How to screen crystals of space group Imm2 for a target density

Here we look for a crystal with a density of 2.91 g/cm³, within 0.20 g/cm³, among 10 crystals of space group Imm2. One candidate at a time is calculated with LDA using CP2K. The following table shows the mean atomic mass of each candidate, known in advance.

| candidate | mean atomic mass (u) |
|---|---|
| Mg2Hg3O5 | 73.0 |
| Si3Ge2Sn | 58.0 |
| Hg7SeS6 | 119.7 |
| In3Sb2P | 103.2 |
| InB7PN7 | 20.0 |
| Sc2Al2GaN5 | 28.4 |
| Zn2CdO3 | 48.5 |
| Mg5TeSeS3 | 42.4 |
| Si7Ge3 | 41.4 |
| Al3BiAsP | 66.0 |

Among crystals of space group Imm2, those with a higher mean atomic mass have mostly shown a higher density in earlier results. That rule guides the choice here.

Starting with In3Sb2P, the calculation yields 5.61 g/cm³.

Because the result is too high, we choose Si3Ge2Sn, whose mean atomic mass of 58.0 u is lower. Its result is 4.33 g/cm³.

That is too high, so next is a crystal with a lower mean atomic mass: Si7Ge3, at 41.4 u. It gives 3.41 g/cm³.

A straight line through the last two results puts the target at a mean atomic mass of about 32.4 u. Among the crystals left, Sc2Al2GaN5 comes nearest (28.4 u), and it gives 4.00 g/cm³.

Here Sc2Al2GaN5 breaks the rule of thumb, since its result lies further from the target. This shows that mean atomic mass is not everything, so we keep searching. Because the result is too high, we choose InB7PN7, whose mean atomic mass of 20.0 u is lower. Its result is 3.11 g/cm³.

This crystal matches the target, which ends the search after five runs.